In this example we have 14 crystals that contain scandium and want to find one whose effective hole mass is 1.7 mₑ, within 0.1 mₑ. The effective hole mass is calculated for one candidate at a time, using vdW-DF-cx in SIESTA 5.4.2. The minimum direct gap of each candidate is already known from earlier calculations, and the table below lists it.

| candidate | structure | minimum direct gap (eV) |
|---|---|---|
| Sc2GaInSe6 | R3 | 1.1 |
| ScAgO2 | P6_3/mmc | 2.6 |
| Sc4ZnCdO8 | F-43m | 3.1 |
| Sc2GaInO6 | R3 | 3.0 |
| ScN | P6_3/mmc | 1.1 |
| ScGe2SbTe5 | P3m1 | 0.4 |
| Y2ScAlN4 | Cmmm | 0.4 |
| ScAlN2 | R-3m | 2.6 |
| ScPdP | half-Heusler | 1.2 |
| Sc2Br3Cl3 | R3 | 3.1 |
| YSc6InN8 | Cmmm | 0.4 |
| ScPdAs | half-Heusler | 0.7 |
| ScInH2F2 | R3m | 1.5 |
| Sc2GaInS6 | R3 | 1.7 |

A helpful pattern comes from earlier results for crystals that contain scandium: when the minimum direct gap is larger, the effective hole mass is mostly larger too. We use this to decide where to look.

For ScN, the first candidate, the result is 0.3 mₑ.

Since the result is too low, the next candidate should have a larger minimum direct gap. ScAgO2, at 2.6 eV, gives 1.7 mₑ.

So this is the crystal we were looking for, with a result close enough to 1.7 mₑ. The search took two runs.